The density of MgZn4O5 (R-3m) depends on the biaxial strain in the (0001) plane, and MACE-MPA-0 runs in MACE 0.3.16 are used to find where it reaches 6.143 g/cm³, within 0.006 g/cm³. Runs are available only at the following settings: -1.5, -1, -0.5 and 0 %.

Starting at 0 %, the run returns 6.027 g/cm³.

It is known that stretching a crystal usually lowers its density. As the value so far is too low, −0.5 % is the appropriate next setting. It yields 6.065 g/cm³.

Drawing a straight line through the last two results puts the target near −1.53 %. The next run uses −1.5 % and gives 6.143 g/cm³.

This value is close enough to the target, and the search stops here.